We searched 12 crystals that contain zinc for one with a band gap of 2.34 eV (within 0.08 eV). Candidates were calculated one after another with r2SCAN in GPAW 26.7.0. The crystal structures had been relaxed with PBEsol before these calculations. We used the known mean atomic mass of the candidates, listed here.

```
candidate	structure	mean atomic mass (u)
MgZn2O3	P31m	33.8
ZnGeAs2	I-42d	72.0
ZnCd2S3	Cmc2_1	64.4
ZnO	P4_2/mnm	40.7
Zn2TeSe	Pmc2_1	84.3
Zn6As2PBr3	P1	67.7
ZnAg2SnTe4	I-42m	113.8
HfZn2SnO6	R3	52.4
MgZnSn2O6	R3	42.3
MgZnO2	P4/mmm	30.4
ZnSe	wurtzite	72.2
Ba2ZnN2	I4/mmm	73.6
```

Earlier results for crystals that contain zinc showed that those with a higher mean atomic mass mostly have a smaller band gap. This guided the choice of candidates. A first calculation for MgZn2O3 gave 2.02 eV. Since the result was too low, we chose MgZnO2, with a lower mean atomic mass (30.4 u). Its result was 2.31 eV. This was the crystal we were looking for, so the search ended after two runs.